One candidate at a time, calculations with PET-MAD-S 1.6+D3(BJ) in UPET determine the estimated Vickers hardness until one of 13 crystals that contain aluminium gives 19 GPa within 1 GPa. For each candidate, the bulk modulus is already known from earlier calculations:

| candidate | structure | bulk modulus (GPa) |
|---|---|---|
| Al2Ga2InN5 | Cm | 189.92 |
| Al5AsN4 | I-4 | 170.25 |
| AlGaIn2Sb4 | Cm | 47.10 |
| AlN | wurtzite | 198.61 |
| Al2Ga3Sb3As2 | Imm2 | 57.50 |
| AlGa3In4Sb8 | I-4m2 | 46.52 |
| Al4GaAs5 | Imm2 | 69.53 |
| Al4GaAsP4 | R3m | 79.43 |
| Al4BSb5 | Imm2 | 60.16 |
| Al2BAsP2 | P3m1 | 92.15 |
| Al4SbAs2P | Cm | 66.59 |
| Al2Ga2InAs5 | Cm | 65.56 |
| Al4GaInN6 | P1 | 193.92 |

Earlier results for crystals that contain aluminium show that those with a higher bulk modulus mostly have a higher estimated Vickers hardness. This guides the choice of candidates.

Al2BAsP2 comes first and gives 9 GPa.

Since the value lies below the target, the search picks AlN, whose bulk modulus of 198.61 GPa is higher. It gives 19 GPa.

The search ends here, after two runs, with this crystal as the answer.